The aim is the thickness of a film with (111) faces at which YGa3 (Cu3Au type) has a density of states near the Fermi level of 0.399 states/eV per atom (tolerance 0.010 states/eV per atom). Runs were done with r2SCAN in VASP. There are no runs outside 7.3, 9.7, 12.2 and 14.6 Å, so intermediate settings cannot be checked.

Starting at 7.3 Å gives 0.567 states/eV per atom.

Too high at the extreme setting means the remaining settings are all on one side. The next run uses 9.7 Å and returns 0.395 states/eV per atom.

This is on target: 0.395 states/eV per atom at 9.7 Å. Total: two runs.